For Al2GaInO6 (Cm), the strain along [100] under uniaxial stress was sought at which the minimum direct gap equalled 2.280 eV to within 0.005 eV. The runs used PBE+D3 in CP2K 2026.2. All structures used here had been relaxed beforehand with PBE. Calculations could be carried out only at -3, -2, -1 and 0 %.

The search began at 0 %, which gave 2.177 eV.

A value that was too low came from the first run, which had used the setting at the end of the range. The search therefore continued with -2 % on the only side left, and this run gave 2.249 eV.

A linear estimate from the last two runs put the target at about -2.9 %, so the next run was made at the nearest available setting, -3 %. It gave 2.282 eV.

This value was accepted as within the tolerance, which ended the search.

The complete set of runs, in the order they were submitted, is given in the table that follows.

| strain (%) | minimum direct gap (eV) |
|---|---|
| 0 | 2.177 |
| -2 | 2.249 |
| -3 | 2.282 |